Using PET-OMAD-S in UPET, I calculate the elastic constant C44 of one candidate at a time until one of 13 crystals of space group I422 reaches 41.3 GPa, within 3.0 GPa. Earlier calculations give the formation energy of each candidate, listed in the table below.

```
candidate,formation energy (eV/atom)
Ta4BC,-0.3804
KNaAl2Te4,-0.6974
ZnAl4Cu,-0.0594
Al4CuAu,-0.2029
PtRhPb4,-0.1001
AuRhPb4,-0.0478
HgRhPb4,0.0115
Na4MgAg,0.0471
ZnAl4Pt,-0.3612
Na4MgCu,0.1659
Al4CuRu,-0.3318
Hf4ZnSi,-0.4685
Na4MgCd,0.0226
```

Earlier results for crystals of space group I422 show that those with a higher formation energy mostly have a lower elastic constant C44. I use this to guide my choice. The first candidate is Na4MgCd. Its elastic constant C44 comes out as 6.8 GPa. To bring the value up, I go to a crystal with a lower formation energy: Al4CuAu (-0.2029 eV/atom). It gives 24.7 GPa. If I draw a straight line through the last two results, the target falls at a formation energy of about -0.4120 eV/atom. The closest remaining candidate is Ta4BC, at -0.3804 eV/atom, and it yields 145.1 GPa. Too high, so the next candidate should have a higher formation energy. I pick Al4CuRu, with -0.3318 eV/atom, which gives 41.8 GPa. So this is the crystal the search was after, and I stop here.